The target is a volume per atom of 10.41 Å³ for Hf3Nb3CrN7 (Cm), with a tolerance of 0.02 Å³. The biaxial strain in the (010) plane is varied between runs, each calculated with LDA in VASP 6.6.1. At settings other than -1.5, -0.75, 0, +0.75 and +1.5 %, no runs could be done.

The calculation at 0 % serves as a starting point and gives 10.50 Å³. It is known that stretching a crystal usually gives it more volume. With the current value too high, the search therefore moves to -0.75 %, where the result is 10.40 Å³. This lies within the tolerance, and the search ends after two runs.